For B2PN (P-6m2), we look for the pressure that gives a lattice parameter c of 7.19 Å, accepting a deviation of 0.03 Å. The runs are done with Quantum ESPRESSO 7.5 at the LDA level. Each run must use one of the settings 0, 1, 2 and 3 GPa. Other settings are not available.

Run 1 is made at 3 GPa. Result: 6.56 Å. Known from physics: pressure usually shortens the lattice parameters. With the current value too low, the search moves to 2 GPa and obtains 6.70 Å. Right direction, not far enough. A run at 0 GPa gives 7.17 Å. The result is within the tolerance, which completes the search. In total we made three runs.

The table that follows records each run in turn, in the order of execution.

| pressure (GPa) | c (Å) |
|---|---|
| 3 | 6.56 |
| 2 | 6.70 |
| 0 | 7.17 |